We search for the biaxial strain in the (010) plane that sets the density of VW2MoS8 (Pmm2) to 6.257 g/cm³ within 0.020 g/cm³. Each run uses LDA in SIESTA. Calculations are available only at -1.5, -0.75, 0, +0.75 and +1.5 %.

We start at -0.75 %. This gives 6.498 g/cm³. The result to date is too high. The next step follows from the fact that stretching a crystal usually lowers its density. Setting +0.75 % gives 6.341 g/cm³.

The last two runs define a straight line. This line meets the target at about +1.55 %. We use +1.5 %, the nearest available setting, and obtain 6.266 g/cm³. This agrees with the target within the tolerance, and the search ends.